### Finding the biaxial strain in the (001) plane that gives Sr2ZrSnO6 (C2/m) a target minimum direct gap

This workflow searches for the biaxial strain in the (001) plane that brings the minimum direct gap of Sr2ZrSnO6 (C2/m) to 3.496 eV (tolerance 0.020 eV). Each run is a PBE calculation in CP2K. The permitted settings are fixed at -0.75, 0, +0.75 and +1.5 %, and no other values can be requested.

The search begins with a run at -0.75 %. The result is 3.713 eV. The first run used a setting at the end of the available range, and its result was too high. Only settings on one side therefore remain, and the next to try is +0.75 %, which gives 3.553 eV.

The last two runs, joined by a straight line, point to about +1.28 %. Running at the nearest available setting, +1.5 %, gives 3.461 eV. Neither +0.75 % nor +1.5 % gives a result within the tolerance, although the target of 3.496 eV lies between their values and no setting exists between them. The best available is +1.5 % with 3.461 eV. By straight-line interpolation, the target would be reached at about +1.21 %.